Finding the pressure that gives Y2GaInO6 (R3) a desired volume per atom

At which pressure does the volume per atom of Y2GaInO6 (R3) come to 12.01 Å³, within 0.05 Å³? We settle this by calculations with r2SCAN in VASP 6.6.1. Calculations are available only at the following settings: 0, 4, 8, 12 and 16 GPa.

Starting at 0 GPa, the result is 12.84 Å³. The value so far is too high. Since pressure lowers the volume per atom, the next setting to try is 4 GPa, which gives 12.54 Å³. A straight line through the last two runs reaches the target at about 11.1 GPa. The nearest available setting is 12 GPa, which gives 12.03 Å³. With that, the target is met within the tolerance, and the search ends.